## Looking through crystals that contain selenium for a given minimum direct gap

Let's find which of 13 crystals that contain selenium reaches a minimum direct gap of 1.35 eV, within 0.05 eV. The minimum direct gap of each candidate comes from PBEsol in VASP, one at a time. The table below lists the formation energy for every candidate, taken from earlier calculations.

<table>
<tr><th>candidate</th><th>formation energy (eV/atom)</th></tr>
<tr><td>Ba3SeO2 (I4/mmm)</td><td>-2.153</td></tr>
<tr><td>Cd5Te3Se2 (Cm)</td><td>-0.442</td></tr>
<tr><td>Cd3Se2S (I-4m2)</td><td>-0.575</td></tr>
<tr><td>Mg7SeS6 (Imm2)</td><td>-1.382</td></tr>
<tr><td>ZnIn2Se4 (I-42m)</td><td>-0.558</td></tr>
<tr><td>Zn2InAgSe4 (I-42m)</td><td>-0.506</td></tr>
<tr><td>ZnGa2Te2Se2 (C2)</td><td>-0.455</td></tr>
<tr><td>Rb2SeI3Cl3 (R3m)</td><td>-1.020</td></tr>
<tr><td>Bi2Se2O (P4/nmm)</td><td>-0.681</td></tr>
<tr><td>MgZn5Se6 (P3m1)</td><td>-0.747</td></tr>
<tr><td>NaTlSb2Se4 (C2/m)</td><td>-0.485</td></tr>
<tr><td>MgPbSeS (P3m1)</td><td>-0.757</td></tr>
<tr><td>BeCd2Te2Se (I-4m2)</td><td>-0.389</td></tr>
</table>

Earlier results for crystals that contain selenium show that those with a higher formation energy mostly have a smaller minimum direct gap. That gives us a way to choose the next candidate.

Let's begin with Bi2Se2O. Its minimum direct gap is 0.75 eV.

Too low. We go to a lower formation energy and take Rb2SeI3Cl3, whose formation energy is -1.020 eV/atom. That gives 1.48 eV.

A linear estimate from the last two results points to a formation energy of roughly -0.960 eV/atom. So we take MgPbSeS, whose formation energy is -0.757 eV/atom, and get 1.71 eV.

Against what the rule of thumb suggests, MgPbSeS takes us further from the target, which shows the formation energy isn't the whole story. Since that's too high, we look for a higher formation energy. For MgZn5Se6 the formation energy is -0.747 eV/atom, and the result is 1.33 eV.

That is within the tolerance, so this crystal is the one we were looking for, found after four runs.